**Selecting from point defects in crystals that contain arsenic by change in volume per atom**

Among 11 point defects in crystals that contain arsenic, one with a change in volume per atom of 1.278 % (tolerance 0.100 %) is sought. Candidates are calculated one after the other with GFN1-xTB in tblite. The following table lists the distance to the site's neighbours of each candidate, taken from earlier calculations.

\begin{tabular}{lrrr}
\hline
candidate & crystal structure & defect & mean distance to neighbours (Å) \\
\hline
Al4SbAs2P & P-42m & N-doped, cell of 64 atoms & 2.0238 \\
Al2Ga2AsP3 & Pm & 12.5\% Pb, +3.6\% biaxial strain in the (100) plane & 2.7465 \\
In4As3P & P-42m & 8.33\% S, +1.6\% biaxial strain in the (001) plane & 2.6223 \\
Al3Ga5As8 & P3m1 & Si-doped, cell of 48 atoms & 2.3572 \\
B4AsN3 & P3m1 & 8.33\% C & 1.6335 \\
Al3In2As5 & R3m & 16.7\% Ge & 2.4367 \\
Al4GaAs5 & Cm & 12.5\% Cd & 2.8227 \\
Al3GaAs2P2 & Pm & Pb-doped, cell of 32 atoms & 2.7441 \\
Al2In3AsP4 & Cm & Hg-doped, cell of 30 atoms & 2.6139 \\
Al2GaAs3 & Imm2 & In-doped, cell of 30 atoms & 2.6690 \\
Ga2InAsP2 & P3m1 & Se-doped, cell of 24 atoms & 2.6056 \\
\hline
\end{tabular}

The choice of candidates is guided by earlier results for point defects in crystals that contain arsenic, in which a larger distance to the site's neighbours mostly came with a larger change in volume per atom. A first calculation, for Si-doped Al3Ga5As8, yields 0.479 %. Since the value is too low, the next candidate is Se-doped Ga2InAsP2, with a larger distance to the site's neighbours of 2.6056 Å. Its result is 2.649 %. A straight line through the last two results places the target at a distance to the site's neighbours of about 2.4487 Å. The closest remaining candidate is Al3In2As5 with 16.7% Ge (2.4367 Å), which gives 1.278 %. This crystal is the one sought, and the search ends with three runs in total.